The question is which of 12 crystals of space group Pnma has a band gap of 4.557 eV, within 0.200 eV. It is answered by calculating the band gap of the candidates one by one, with r2SCAN in GPAW. Earlier calculations have provided the formation energy of all candidates. They are collected in the following table.

| candidate | formation energy (eV/atom) |
|---|---|
| CdSnO3 | -1.6382 |
| PdGe | -0.4278 |
| KBaI3 | -2.0445 |
| BiSI | -0.5813 |
| ZrO2 | -3.5557 |
| Y2O3 | -3.7990 |
| PtGe | -0.4838 |
| TaTlS3 | -0.9868 |
| NiGe | -0.2727 |
| CuPSe | -0.1847 |
| FeB2 | -0.1116 |
| HfPdSi | -0.9781 |

In earlier results for crystals of space group Pnma, crystals with a higher formation energy mostly showed a smaller band gap. Candidates are therefore picked with this trend in mind.

1. A value of 0.000 eV is obtained for PdGe, the first candidate.
2. The result lies below the target. For this reason ZrO2 is taken next, as its formation energy is lower (-3.5557 eV/atom). A value of 4.858 eV is obtained.
3. A higher formation energy should bring the value down, so KBaI3 is chosen, with -2.0445 eV/atom. Its result is 4.555 eV.

The crystal that was sought has thus been found.